The aim is to find the strain along [001] under uniaxial stress at which Ge5SnN8 (F-43m) has a minimum direct gap of 2.486 eV, within 0.009 eV. The runs use GLLB-SC in GPAW. The geometries come from an earlier relaxation with PBE. Runs can be made at -1.6, -0.8, 0, +0.8 and +1.6 % only.

At -0.8 %, the first result is 2.462 eV.

The result is too low. A second run at -1.6 % shows the direction. It gives 2.485 eV.

The value is within the tolerance of the target, so the search stopped.